Finding a crystal with a chosen maximum gap near the Fermi level among point defects in crystals that contain silicon

For a set of 12 point defects in crystals that contain silicon, the task is to find one with a maximum gap near the Fermi level of 1.638 eV, within 0.050 eV. Candidates are calculated one by one with PBE in GPAW.

The table below lists the change in volume per atom of every candidate, taken from earlier calculations.

| candidate | crystal structure | defect | change in volume (%) |
|---|---|---|---|
| ZnSiN2 | R3m | 25% B | -5.5 |
| Si3SnC4 | P3m1 | B-doped, cell of 32 atoms | 0.7 |
| Si2GeN4 | R3m | O-doped, cell of 28 atoms | 1.6 |
| Si7Ge | P-43m | 12.5% Ga | 0.1 |
| Si4SnC5 | I-4m2 | Sb-doped, cell of 50 atoms | -0.1 |
| Si3N4 | Fd-3m | 16.7% Ce | 16.2 |
| HfSiC2 | R3m | 7.14% P, +2.25% biaxial strain in the (0001) plane | 2.4 |
| GeSiC2 | P-4m2 | Bi-doped, cell of 32 atoms | 2.8 |
| SiC | P6_3mc | Al-doped, cell of 32 atoms | 1.0 |
| SiGe | Cm | B-doped, cell of 24 atoms | -3.7 |
| SiGe2 | Pm | B-doped, cell of 24 atoms | -3.7 |
| Si4GeC5 | P3m1 | Ga-doped, cell of 40 atoms | 0.3 |

For point defects in crystals that contain silicon, earlier results show that a larger change in volume per atom mostly goes with a larger maximum gap near the Fermi level, and the choice of candidates followed this trend.

The first candidate is B-doped SiGe, and its maximum gap near the Fermi level comes out as 0.412 eV.

Since the value is too low, the next candidate is Bi-doped GeSiC2, with a larger change in volume per atom of 2.8 %. Its result is 1.415 eV.

Because this is too low, we move to a larger change in volume per atom and calculate Si3N4 with 16.7% Ce, whose change in volume per atom is 16.2 %. This gives 1.605 eV.

The search stopped here, since this crystal gives the required value within the tolerance.